Which of 9 crystals of the CdI2 type has a density of states near the Fermi level of 0.39 states/eV per atom, within 0.02 states/eV per atom? We calculate the density of states near the Fermi level for one candidate at a time, with PBEsol in Elk 10.4.9. The atom positions and cell shapes come from an earlier relaxation with PBE+D3(BJ).

One property is known from the start: the mean atomic mass. The table lists it for every candidate.

```
candidate  mean atomic mass (u)
RuS2                      55.06
PtTe2                    150.09
ZrTe2                    115.47
PtSe2                    117.67
TaS2                      81.69
TiSe2                     68.60
NbS2                      52.34
WS2                       82.65
VSe2                      69.63
```

Earlier results for crystals of the CdI2 type show a pattern. Those with a higher mean atomic mass mostly have a lower density of states near the Fermi level. This guides the choice of the next candidate.

The first candidate is TaS2. Its density of states near the Fermi level comes out at 0.46 states/eV per atom. That is too high. So the next crystal should have a higher mean atomic mass. We pick WS2, with 82.65 u. It gives 0.39 states/eV per atom. So the search has found its crystal. It took two runs.